## Screen of gallium-doped crystals that contain carbon by substitution energy

This section looks for a crystal among 8 gallium-doped crystals that contain carbon whose substitution energy is 1.2 eV, within 0.1 eV. Candidates are calculated one after another with SevenNet-l3i5 in SevenNet.

Each candidate's change in volume per atom comes from earlier calculations and is shown in the following table.

| candidate | crystal structure | defect | change in volume (%) |
|---|---|---|---|
| GeSn2C | Cm | Ga-doped, cell of 36 atoms | -1.536 |
| MoSi4C5 | P3m1 | Ga-doped, cell of 40 atoms | 1.199 |
| Si5GeSnC5 | P3m1 | Ga-doped, cell of 48 atoms | 0.907 |
| SiC | zinc blende | Ga-doped, cell of 32 atoms | 1.303 |
| VSiC2 | P3m1 | Ga-doped, cell of 36 atoms | 1.067 |
| Y2C3N6 | C2/m | Ga-doped, cell of 33 atoms | 2.592 |
| TaSi5C6 | P3m1 | Ga-doped, cell of 48 atoms | 0.948 |
| SnC | rock salt | Ga-doped, cell of 32 atoms | -1.412 |

The choice of candidates follows a pattern seen in earlier results for gallium-doped crystals that contain carbon: a larger change in volume per atom mostly comes with a higher substitution energy.

A first calculation for Ga-doped TaSi5C6 yields a substitution energy of 1.6 eV. Too high. The search turns to Ga-doped Si5GeSnC5, whose change in volume per atom of 0.907 % is smaller, and finds 1.2 eV. With this result, the search has found its crystal.